Which of these 12 sheets that contain germanium has a minimum direct gap of 0.658 eV, give or take 0.060 eV? One candidate at a time, rVV10 calculations in the unnamed plane-wave code answer that. Based on earlier calculations, the candidates have the following mean nearest-neighbour distance:

```
candidate            form  mean nearest-neighbour distance (Å)
Ge3SnSe2S2       2 layers                               2.5400
PtGeSe2S2    single layer                               2.4714
Ge2Sb4Te7Se  single layer                               2.9905
InGeBiTe4    single layer                               3.0236
GeSbTe3          2 layers                               2.7130
TiGeO3       single layer                               1.9271
GeSnI2Br2    single layer                               2.9770
Al2Ge2Se5    single layer                               2.6881
GePbI2Br2        2 layers                               2.9873
GeBi2Te3Se   single layer                               3.0145
Sc2Ge2Se5    single layer                               2.7551
GeSnS2           2 layers                               2.5276
```

The choice is guided by a trend seen in earlier results for sheets that contain germanium: a larger mean nearest-neighbour distance mostly goes with a smaller minimum direct gap. First up is PtGeSe2S2, which gives 1.276 eV. That is too high, so a crystal with a larger mean nearest-neighbour distance comes next: Sc2Ge2Se5, whose mean nearest-neighbour distance is 2.7551 Å. It gives 1.066 eV. To bring the value down, GeSnI2Br2 is next, as its mean nearest-neighbour distance is larger (2.9770 Å). The result is 2.071 eV. That moved away from the target for GeSnI2Br2, so the rule based on mean nearest-neighbour distance clearly has limits. Since the result is above the target, I picked InGeBiTe4, with a larger mean nearest-neighbour distance of 3.0236 Å, and got 0.696 eV. This crystal matches 0.658 eV within tolerance, which ends the search.